Here the task is to tune the biaxial strain in the (010) plane until the in-plane stress of SnS (Cmcm) is -2.48 GPa, within 0.20 GPa. The runs are done with r2SCAN in VASP. You can only run the calculation at the following settings: -2, -1, +1 and +2 %.

We start at -1 % and get -1.23 GPa. So far the value is too high. Since more stretching needs more tensile stress, the next run uses -2 %, which gives -2.50 GPa. That meets the target of -2.48 GPa within the tolerance, and the search ends.